Calculations with LDA in SIESTA are used to find out which biaxial strain in the (001) plane brings the Fermi velocity of Ti2AlGa (Pmmm) to 3.291 ×10⁵ m/s, to within 0.010 ×10⁵ m/s. A separate method, PBE, was used to relax the crystal structures before these calculations were made. It should be kept in mind that runs are possible only at -2, -1, 0, +1 and +2 %.

At 0 %, the first calculation gives 3.231 ×10⁵ m/s. This is too low, and one run alone does not show which way to go, so a second run is made at -1 %. It gives 3.295 ×10⁵ m/s. This meets the target of 3.291 ×10⁵ m/s within the tolerance, and the search ends. Interpolation between the runs gives about -0.94 % as the setting for exactly 3.291 ×10⁵ m/s.